Question: which of 16 crystals that contain silicon has a shear modulus of 136.70 GPa, within 6.00 GPa? The shear modulus is calculated with r2SCAN+rVV10 in VASP, one candidate at a time. The table lists the volume per atom of each candidate, as known from earlier calculations.

| candidate | structure | volume per atom (Å³) |
|---|---|---|
| ZrSiO4 | I-4m2 | 11.351 |
| SiC | zinc blende | 10.299 |
| Si7Pb | I-42m | 21.968 |
| SiGe | zinc blende | 21.154 |
| Si7Sn | I-42m | 21.556 |
| MoSi2 | P6_222 | 13.268 |
| Si3Ge | P-4m2 | 20.639 |
| GeSiC2 | P-6m2 | 15.155 |
| SiGe7 | P-43m | 22.370 |
| InSiTe3 | P-31m | 31.404 |
| Si5Ge3 | P-43m | 20.960 |
| SiPbC2 | P-6m2 | 18.197 |
| TiSiC2 | P-4m2 | 11.697 |
| HfSiC2 | P-4m2 | 12.986 |
| Si5C3 | P-43m | 12.480 |
| CrSi2 | P6_422 | 11.544 |

The choice is guided by earlier results for crystals that contain silicon: a larger volume per atom has mostly come with a lower shear modulus. The search starts with HfSiC2, which gives 47.45 GPa. To go up, the next choice is SiC, whose volume per atom of 10.299 Å³ is smaller. It gives 204.16 GPa. A straight line through the two latest results reaches the target at a volume per atom of about 11.456 Å³. Next is CrSi2, the closest left at 11.544 Å³, giving 178.85 GPa. This is too high. The next candidate should have a larger volume per atom. Si5C3, at 12.480 Å³, gives 133.16 GPa. That matches the target of 136.70 GPa, so this is the crystal sought, found after four runs.